**Finding the strain along [010] under uniaxial stress at which Ga2AsP (Pmc2_1) reaches a given mean nearest-neighbour distance**

For Ga2AsP (Pmc2_1), the mean nearest-neighbour distance depends on the strain along [010] under uniaxial stress. The aim is a mean nearest-neighbour distance of 2.422 Å, within 0.001 Å. We calculate it with PBE in VASP 6.6.1. The choice of setting is limited. A run can be made at 0, +1.2, +2.4 and +3.6 % only.

At 0 %, the starting point, the value is 2.409 Å. So far the result is too low. It is known that stretching a crystal usually moves its atoms apart. The search therefore moves to +1.2 %. The value there is 2.417 Å.

The last two runs define a straight line. It meets the target at roughly +2.0 %. The closest setting available is +2.4 %, with a result of 2.422 Å. This is within the tolerance. No further run is needed.